The question is which of 9 crystals of space group C2 that contain phosphorus reaches a Young's modulus of 73 GPa, within 2 GPa. We answer it by calculating one candidate after the other with SevenNet-0 in SevenNet.

We start from values of formation energy that were already calculated for every candidate:

| candidate | formation energy (eV/atom) |
|---|---|
| AlGa3In6P10 | -0.30 |
| Mg2Ge2AsP3 | -0.32 |
| Nb4AsP3 | -0.87 |
| In6BiSbAs2P2 | -0.13 |
| Al3GaIn6P10 | -0.35 |
| Al6SbAs2P3 | -0.50 |
| Ga2In4As5P | -0.26 |
| Mg2Ge2As3P | -0.30 |
| AlGa2P3O12 | -2.34 |

For crystals of space group C2 that contain phosphorus, earlier results suggest that formation energy and Young's modulus mostly move in opposite directions. A candidate with a higher formation energy is therefore likely to have a lower Young's modulus, and we choose accordingly.

Starting with Al3GaIn6P10, we obtain 76 GPa.

The result is above the target. We therefore try AlGa3In6P10, with a higher formation energy of -0.30 eV/atom, and obtain 74 GPa.

The search is finished, since this crystal comes close enough to 73 GPa. It took two runs.